In this part we want to find the share of W replaced by Cr at which the gap between filled and empty levels of WSeS (sheet) reaches 2.118 eV, within 0.050 eV. To answer this we ran calculations with GFN1-xTB in tblite 0.8.0. The calculations could be done at 0, 8.33, 14.29 and 25 % only.

The first run, at 25 %, gives 1.051 eV.
The value from the first run, at the extreme setting, was too low. With only one direction left to go, we moved on to 8.33 %. This run gave 1.261 eV.
Since the last step helped but did not reach the target, we continued to 0 %, which gives 2.102 eV.
That is within the tolerance, so the search stops here.